At what pressure does La2TiRuO6 (P4/mmm) reach a change in volume per atom of -2.839 %, to within 0.100 %? To find out, we run r2SCAN calculations in VASP 6.6.1 at several settings. You can choose from 2, 4, 6 and 8 GPa. Other settings cannot be run.

To begin, we calculate at 4 GPa. The result is -1.893 %. This is too high. To find out which way the value moves, we make a second run at 8 GPa and get -3.608 %. Drawing a straight line through the last two points puts the target near 6.2 GPa. We run at 6 GPa, the closest setting we can use, and get -2.771 %. The result falls within the tolerance, which completes the search.

The table below lists every run described above, in the order they were carried out.

```json
[
  {"pressure (GPa)": 4, "change in volume (%)": -1.893},
  {"pressure (GPa)": 8, "change in volume (%)": -3.608},
  {"pressure (GPa)": 6, "change in volume (%)": -2.771}
]
```